### Worked exercise: searching crystals that contain copper for a given volume per atom

Problem: among 13 crystals that contain copper, find one with a volume per atom within 0.500 Å³ of 12.392 Å³. Method: r2SCAN, in the unnamed plane-wave code, calculating one candidate after another. We already know the mean atomic mass of all candidates:

| candidate | mean atomic mass (u) |
|---|---|
| ZrNi4Cu (F-43m) | 64.9 |
| Al2Ni3Cu (P4/mmm) | 48.9 |
| InCuAg (Cm) | 95.4 |
| In2CuAg4Au (Pmm2) | 115.2 |
| Cu2PdO4 (I4_1/a) | 42.5 |
| Cu2HgSnS4 (Pmn2_1) | 71.8 |
| CuAuSn2 (P312) | 124.5 |
| HfTiGaCuO6 (R3) | 45.6 |
| Al2NiCu3O6 (C2/m) | 33.3 |
| CuAu5Sn6 (R-3) | 146.7 |
| Cu3Pt (Pmmm) | 96.4 |
| CuAu3 (Cu3Au type) | 163.6 |
| CuSnSb (Pmn2_1) | 101.3 |

We can be guided by a trend seen before in crystals that contain copper: those with a higher mean atomic mass mostly have a larger volume per atom.

A calculation for Cu2PdO4 comes first and yields 10.364 Å³. We are below the target, so we move to ZrNi4Cu, with a higher mean atomic mass of 64.9 u. Its result is 12.332 Å³. That matches the target of 12.392 Å³, and the search is complete.